To find which of 9 films with (001) faces has an ionisation energy within 0.07 eV of 5.76 eV, I calculated the candidates in turn with PBE, using VASP 6.6.1. Earlier calculations give the band gap for each candidate, as follows:

| candidate | crystal structure | film | band gap (eV) |
|---|---|---|---|
| TlI(001) | rock salt | 3.6 Å | 2.7 |
| BaS(001) | rock salt | 16.1 Å | 2.1 |
| MgTiN2(001) | Pnma | 3.6 Å | 2.0 |
| MgSiO3(001) | C2/c | 5.0 Å | 3.2 |
| CaSe(001) | rock salt | 14.7 Å | 2.2 |
| NaGdO2(001) | I4_1/amd | 5.3 Å | 2.4 |
| HfCdO3(001) | C2/m | 14.1 Å | 2.5 |
| ZrO2(001) | I4_1/amd | 5.4 Å | 3.5 |
| SnSe2(001) | Fd-3m | 11.1 Å | 0.3 |

From what we already know about films with (001) faces, a higher ionisation energy usually comes with a larger band gap. That guided the next pick. I began with SnSe2(001) and found an ionisation energy of 5.65 eV. That was too low. I tried MgTiN2(001) next, with a band gap of 2.0 eV, which is larger, and found 4.65 eV. The result for MgTiN2(001) moved away from the target, against the rule of thumb, so the band gap clearly isn't all that counts. I carried on with the search. As the last result was too low, the search moved to a larger band gap and took MgSiO3(001) (3.2 eV), giving 5.75 eV. So this is the crystal I was looking for, and I stopped after three runs.